**Finding the biaxial strain in the (001) plane that gives LaC2 (I4/mmm) a chosen Fermi velocity**

For LaC2 (I4/mmm), the aim is a Fermi velocity of 7.470 ×10⁵ m/s, within 0.010 ×10⁵ m/s. The biaxial strain in the (001) plane is varied, and each setting is calculated with PBEsol in the unnamed code. No settings other than -1.2, 0, +1.2 and +2.4 % can be run.

Starting at +2.4 %, the calculation returns 7.173 ×10⁵ m/s.

The first run used an extreme setting, and its value was too low. Only settings on one side therefore remain. The next run uses 0 %. It gives 7.353 ×10⁵ m/s.

A linear estimate from the last two results points to about -1.6 %. The closest setting that can be used is -1.2 %. It yields 7.465 ×10⁵ m/s.

This meets the target of 7.470 ×10⁵ m/s within the tolerance. Three runs were needed in total.

For reference, the runs are listed below. The order follows the sequence of the calculations.

| strain (%) | mean Fermi velocity (×10⁵ m/s) |
|---|---|
| 2.4 | 7.173 |
| 0 | 7.353 |
| -1.2 | 7.465 |